Which pressure gives TaGa3 (I4/mmm) the volume per atom we want

The question here is at which pressure the volume per atom of TaGa3 (I4/mmm) reaches 15.202 Å³, within 0.050 Å³. We answer it with PBE calculations in GPAW 26.7.0. Only a fixed set of settings is available for runs, namely 0, 3, 6 and 9 GPa.

The first run, at 3 GPa, gives 15.798 Å³.

Running 6 GPa next gives 15.484 Å³. The choice of side comes from the fact that pressure lowers the volume per atom, and the value before it was too high.

A linear estimate based on the last two runs lands at about 8.7 GPa. The run at the nearest setting, 9 GPa, gives 15.201 Å³.

The target of 15.202 Å³ is met within the tolerance, and the search ends here.